The question is at which biaxial strain in the (001) plane the mean nearest-neighbour distance of La2TeO2 (I4/mmm) reaches 2.6470 Å, within 0.0020 Å. I answered it with PET-OMat-S calculations in UPET. The available settings for runs are -2, -1, 0, +1 and +2 %, and no others.

The first run, at 0 %, gives 2.6330 Å. The value so far is too low. Since stretching a crystal usually moves its atoms apart, the next run was +1 %, which gave 2.6460 Å. That is close enough to 2.6470 Å, so no further runs are needed.